# Selecting one of the crystals of space group P6_3/mmc by its net spin moment per atom

To find which of 12 crystals of space group P6_3/mmc has a net spin moment per atom of 0.507 μB within 0.100 μB, candidates are calculated one at a time with PBE+U in VASP. The candidates and their volume per atom, as found in earlier calculations, are as follows.

```
candidate	volume per atom (Å³)
Gd3AlNi8	15.1
Gd2Ga3Ru	19.4
Sr3Ti2MnO9	12.3
Mn4GaInO7	13.4
Cs2KNi2F9	17.8
Gd2NiAs2	21.5
Eu2ReMo3	20.3
Mn2GaInO5	13.0
Ba3SrV2O9	15.7
K3Co2F9	15.4
Mn4AlGaO7	12.4
Ba2Eu2Al5	29.4
```

In earlier results for crystals of space group P6_3/mmc, volume per atom and net spin moment per atom have mostly risen together, a larger volume per atom going with a larger net spin moment per atom. This helps decide which candidate to try. The calculation for Mn2GaInO5, the first candidate, gives 0.000 μB. Since the value is too low, the search turns to a larger volume per atom, choosing K3Co2F9 (15.4 Å³). It gives 0.571 μB. Since the value is within the tolerance, this crystal is the answer, and no further crystals need to be checked.